Finding a crystal with a set bulk modulus among crystals of space group P-3m1

Goal: find among 11 crystals of space group P-3m1 a crystal whose bulk modulus is 73.0 GPa, within 1.0 GPa. Each candidate was calculated separately with PET-OMat-S+D3(BJ) in UPET. The table below lists the volume per atom of each candidate, taken from earlier calculations.

| candidate | volume per atom (Å³) |
|---|---|
| ZrSn3Se8 | 25.5 |
| ZrPt3S8 | 19.2 |
| Si2SeS3 | 18.9 |
| Mg3Sb2 | 25.3 |
| NiO2 | 10.0 |
| K3Cr2CuO8 | 14.6 |
| Al2S3 | 18.1 |
| Mg2In2Te2Se3 | 27.7 |
| La2O3 | 16.2 |
| PtSn2S6 | 20.7 |
| K3LiCr2O8 | 14.8 |

Earlier results had shown that, for crystals of space group P-3m1, the volume per atom and bulk modulus mostly move in opposite directions, a larger volume per atom going with a lower bulk modulus. This informed the choice. For ZrPt3S8, the first candidate, the result was 46.0 GPa. The result fell short of the target, so we went to K3Cr2CuO8, whose volume per atom of 14.6 Å³ is smaller. It gave 49.2 GPa. This was too low, so a crystal with a smaller volume per atom came next: NiO2, whose volume per atom is 10.0 Å³. It gave 72.4 GPa. So this was the crystal in question, found after three runs.